# Finding a target lattice parameter a for InBP2 (R3m) by varying the pressure

We want to find the pressure at which InBP2 (R3m) has a lattice parameter a of 3.618 Å, allowing 0.006 Å either way. Each run is a calculation with PBE+D3 in CP2K 2026.2. Runs are available at 0, 1.5, 3, 4.5 and 6 GPa and at no other settings.

We start at 6 GPa and get 3.545 Å. It helps to recall that pressure usually shortens the lattice parameters. With the value too low, this points us toward 3 GPa, which gives 3.604 Å. We are closer but not there yet. A run further on, at 1.5 GPa, gives 3.633 Å. No setting reaches the target within the tolerance. The target of 3.618 Å lies between the results for the neighbouring settings 1.5 GPa and 3 GPa, but neither result is close enough. The closest is 3 GPa, with 3.604 Å. A straight line between the two results reaches the target at about 2.3 GPa.